Calculations with PBE+D3(BJ) in VASP serve to find the biaxial strain in the (0001) plane that brings the mean nearest-neighbour distance of Pt2SnS6 (P-3m1) to 2.462 Å, to within 0.002 Å. Calculations are available only at -2, -1, 0, +1 and +2 %, so the answer must be chosen from these settings.

Starting at -1 % gives 2.444 Å. It is known that stretching a crystal usually moves its atoms apart. The present value is too low, so the search moves to 0 % and obtains 2.453 Å. A linear estimate from the last two results puts the target at about +1.0 %, so the run is made at +1 %, the closest setting available, and gives 2.462 Å. This agrees with the target of 2.462 Å within the tolerance, so the search ends after three runs.